Volume per atom of Zr3HfO8 (C222) as a function of biaxial strain in the (001) plane

The aim is to find the biaxial strain in the (001) plane at which the volume per atom of Zr3HfO8 (C222) reaches 14.744 Å³, within 0.010 Å³. This is determined by calculations with PBE in the unnamed code. Calculations can be carried out only at the following settings: 0, +0.75, +1.5 and +2.25 %.

The search begins at 0 %, where the result is 14.511 Å³. At this stage the result was too low. It is known that stretching a crystal usually gives it more volume. Accordingly, the search moved to +1.5 %, where the calculated value was 14.669 Å³. The straight line through the two most recent points crosses the target at about +2.21 %. A run at +2.25 %, the nearest available setting, gives 14.744 Å³. This result lies within the tolerance, and the search ended.